At what share of Se replaced by S does the density of ZrSn3Se8 (P-3m1) come to 5.523 g/cm³, within 0.070 g/cm³? To answer this, we ran calculations with PET-MAD-S 1.6+D3(BJ) in UPET 0.3.1 at a sequence of settings. Only the settings 0, 12.5, 62.5, 75 and 100 % were available for runs, and no values between them have been computed.

Our starting point was 62.5 %, where the calculation gave 4.833 g/cm³. As the value fell short of the target and one point could not show the way, we added a run at 12.5 %, which returned 5.558 g/cm³. The result matches the target of 5.523 g/cm³ within the tolerance, and with two runs made the search was finished.